We had 11 crystals that contain calcium and wanted one with a band gap of 0.9 eV, give or take 0.1 eV. Each candidate took its own LDA calculation in the unnamed code, one after the other.

Here is the volume per atom for each candidate, as known from earlier calculations.

| candidate | volume per atom (Å³) |
|---|---|
| CaMg (P4/mmm) | 28.7 |
| CaS (rock salt) | 21.5 |
| CaZn2Sb2 (P-3m1) | 23.8 |
| CaZn (rock salt) | 26.2 |
| CaTiO3 (Pnma) | 10.7 |
| CaF2 (fluorite) | 12.6 |
| RbCaH3 (cubic perovskite) | 17.0 |
| Ca2AsI (R-3m) | 28.4 |
| CaC2 (I4/mmm) | 14.8 |
| CaSe (rock salt) | 24.3 |
| CaMg (R-3m) | 30.2 |

Earlier work on crystals that contain calcium had shown that a larger volume per atom mostly meant a smaller band gap, so we chose accordingly.

The search began with CaTiO3, at 2.4 eV.

That was too high, so the next crystal had a larger volume per atom. It was CaC2, with 14.8 Å³, and it gave 0.9 eV.

That result met the target, and we were done after two runs.